## Locating a crystal with a given band gap among films that contain zinc

For 12 films that contain zinc, a band gap of 2.41 eV is sought, within 0.10 eV. One candidate at a time is calculated, using PBEsol in VASP. Earlier work provides mean nearest-neighbour distance for each candidate, as listed in the following table.

```
candidate         crystal structure                     film  mean nearest-neighbour distance (Å)
ZnHgTeSe(11-20)                P3m1                   12.9 Å                                 2.52
ZnSiO3(001)                    C2/m                   11.0 Å                                 1.77
ZnSnAs2(110)                  I-42d                    6.2 Å                                 2.48
ZnCuSe2(11-20)                  R3m                    7.8 Å                                 2.33
MgZnO2(010)                       –  11 Å, Mg at the surface                                 1.93
MgZn3CdS5(11-20)                R3m                    5.8 Å                                 2.30
Mg2ZnBeO4(110)                    –   8 Å, Be at the surface                                 1.94
ZnSnSb2(001)                      –  14 Å, Sb at the surface                                 2.87
Na6ZnGe2(010)                  C2/m                   10.4 Å                                 2.77
Mg2ZnO3(010)                   Immm                    4.2 Å                                 2.10
MgZnHg3Te5(100)                Imm2                    9.1 Å                                 2.72
VZn3(111)                Cu3Au type                    8.7 Å                                 2.55
```

Among films that contain zinc, a larger mean nearest-neighbour distance has mostly been found together with a smaller band gap. The choice of candidates is guided by this.

A first calculation is made for ZnHgTeSe(11-20). It gives 0.66 eV. This is too low. So a crystal with a smaller mean nearest-neighbour distance is taken next: Mg2ZnBeO4(110), with 1.94 Å. It gives 2.55 eV. This is too high. So a crystal with a larger mean nearest-neighbour distance is taken next: Mg2ZnO3(010), with 2.10 Å. It gives 2.34 eV. This crystal meets the requirement. The search is finished after three runs.